## Picking one of the crystals that contain aluminium by its formation energy

Task: among 12 crystals that contain aluminium, locate one whose formation energy lies within 0.070 eV/atom of −0.584 eV/atom. Each candidate gets its own HSE06 calculation in VASP 6.6.1. Earlier calculations supply the volume per atom of the candidates. They appear in the following table.

```json
[
  {"candidate": "AlGa3Te2Se2S2 (P1)", "volume per atom (Å³)": 27.6},
  {"candidate": "AlAgTe2 (P3m1)", "volume per atom (Å³)": 26.9},
  {"candidate": "NbAlPb2O6 (Fm-3m)", "volume per atom (Å³)": 12.0},
  {"candidate": "AlBiO3 (R3c)", "volume per atom (Å³)": 11.1},
  {"candidate": "AlAgSeS (I2_12_12_1)", "volume per atom (Å³)": 23.0},
  {"candidate": "LaAlAg2O4 (C2/m)", "volume per atom (Å³)": 15.0},
  {"candidate": "Al2GaBiO6 (R3)", "volume per atom (Å³)": 10.1},
  {"candidate": "AlAuS2 (R-3m)", "volume per atom (Å³)": 19.4},
  {"candidate": "AlGaRu (Fdd2)", "volume per atom (Å³)": 13.7},
  {"candidate": "ZnAlSeN (R3m)", "volume per atom (Å³)": 15.6},
  {"candidate": "Zn2AlCuTe4 (Ama2)", "volume per atom (Å³)": 28.3},
  {"candidate": "ZnAl4As4S (R3m)", "volume per atom (Å³)": 22.3}
]
```

The choice follows a trend from earlier results: in crystals that contain aluminium, the volume per atom and formation energy mostly rise together, so a larger volume per atom points to a higher formation energy.

The calculation for AlGaRu, our first pick, gives −0.741 eV/atom. Below target, so a larger volume per atom is next: LaAlAg2O4 (15.0 Å³) gives −1.987 eV/atom. LaAlAg2O4 goes the wrong way despite its volume per atom. The volume per atom alone does not decide the outcome, and the search goes on. We need a higher value and turn to AlGa3Te2Se2S2, with a larger volume per atom of 27.6 Å³. It returns −0.728 eV/atom. Since the value is too low, we try Zn2AlCuTe4, which has a larger volume per atom (28.3 Å³). Result: −0.547 eV/atom. This crystal is the one the search looks for, so it stops here.